Aim: a crystal among 9 crystals that contain aluminium with an effective hole mass of 0.722 mₑ, within 0.020 mₑ. Method: r2SCAN in VASP, one candidate at a time. For the structures, I used those obtained earlier by relaxation with PBE.

Before starting, I collect the known band gap of each candidate from earlier calculations in a table.

```
candidate            band gap (eV)
Al12SbAs8P3 (Cm)             1.684
AlInBAs2P (C222_1)           0.766
Al5Ga2InN8 (P-42m)           2.870
AlIn4P5 (R3m)                1.228
Al10GaBN12 (P1)              4.228
Al6InAs6P (Imm2)             1.624
Sc2AlN3 (C2/m)               0.853
Al2In2SbAsP2 (Pmm2)          0.960
AlGaSbP (Pmm2)               0.500
```

For crystals that contain aluminium, earlier results show the band gap and the effective hole mass mostly rising together: a larger band gap, a larger effective hole mass. I choose the candidates with this in mind.

My first calculation is for Al5Ga2InN8. It gives 0.595 mₑ.

The value is below the target. I move to Al10GaBN12, whose band gap is larger (4.228 eV), and obtain 0.714 mₑ.

The result is close enough to 0.722 mₑ, so this crystal is my answer.